We look for the pressure that brings the entropy at 298 K of RuSe2 (Pa-3) to 26.72 J/(K·mol of atoms), within 0.07 J/(K·mol of atoms), using PET-OMAD-S calculations in UPET 0.3.1. The accessible settings are limited to 0, 1.5, 3, 4.5 and 6 GPa.

At 0 GPa the first run gives 27.27 J/(K·mol of atoms). An extreme setting was tried first, and its value is too high. The search therefore moves to the remaining side, starting with 1.5 GPa, which yields 26.90 J/(K·mol of atoms).

The last step went the right way but not far enough. The next run, at 3 GPa, gives 26.56 J/(K·mol of atoms). No setting meets the target. 1.5 GPa and 3 GPa are neighbours whose results bracket 26.72 J/(K·mol of atoms), but neither lies within the tolerance. The closer is 3 GPa, with 26.56 J/(K·mol of atoms). A straight line between the two reaches 26.72 J/(K·mol of atoms) at about 2.3 GPa.